**Finding a crystal of chosen volume per atom among crystals with the rock-salt structure that contain oxygen**

This brief searches 10 crystals with the rock-salt structure that contain oxygen for a volume per atom of 9.07 Å³ within 0.50 Å³. Candidates are calculated one by one with WC in SIESTA 5.4.2.

The table gives the known mean atomic mass for every candidate.

<table>
<tr><th>candidate</th><th>mean atomic mass (u)</th></tr>
<tr><td>NiO</td><td>37.35</td></tr>
<tr><td>MgO</td><td>20.15</td></tr>
<tr><td>ZnO</td><td>40.69</td></tr>
<tr><td>CdO</td><td>64.20</td></tr>
<tr><td>SrO</td><td>51.81</td></tr>
<tr><td>SnO</td><td>67.35</td></tr>
<tr><td>BaO</td><td>76.66</td></tr>
<tr><td>RbO</td><td>50.73</td></tr>
<tr><td>PbO</td><td>111.60</td></tr>
<tr><td>CaO</td><td>28.04</td></tr>
</table>

For crystals with the rock-salt structure that contain oxygen, earlier data link a higher mean atomic mass to a larger volume per atom in most cases, and this steers the selection.

A first calculation, for BaO, gives 20.92 Å³. As the value is above the target, MgO is chosen next for its lower mean atomic mass of 20.15 u. It yields 9.56 Å³. That matches the target of 9.07 Å³ within the tolerance, so this is the crystal looked for, found after two runs.